Our task is to find the share of Co replaced by Mn that brings the net spin moment per atom of FeCo (CsCl type) to 1.5 μB, within 0.1 μB. Each trial is a calculation with r2SCAN-L, run in VASP 6.6.1. Before these calculations, each structure had been relaxed with PBEsol. Not every setting can be computed. The runs are limited to 0, 33.3, 66.7 and 100 %.

The search begins at 0 %, and this run gives 2.3 μB. The first setting tried was the outermost one available. The value it produced was too high. Only one direction is left open. The next run uses 33.3 % and returns 2.1 μB. We moved in the right direction, but not far enough. So we continue to 66.7 %, which gives 1.9 μB. The change helped, yet the target is still ahead. The next run, at 100 %, yields 1.5 μB. We are now within the tolerance, and the search is complete.